Using PBE in CP2K 2026.2, I searched for the share of Hf replaced by Ti that gives Hf3SnO8 (P3m1) a band gap of 3.792 eV, within 0.020 eV. Runs were possible only at 0, 33.3, 66.7 and 100 %, so the answer is limited to these settings.

At 0 %, the first result is 3.864 eV. At the extreme setting used first, the computed value is too high. The remaining settings lie on a single side, and 33.3 % is taken next. It gives 3.787 eV. It meets the target of 3.792 eV within the tolerance, so I made no further runs. Exactly 3.792 eV would correspond to about 31.1 %, interpolated between the runs.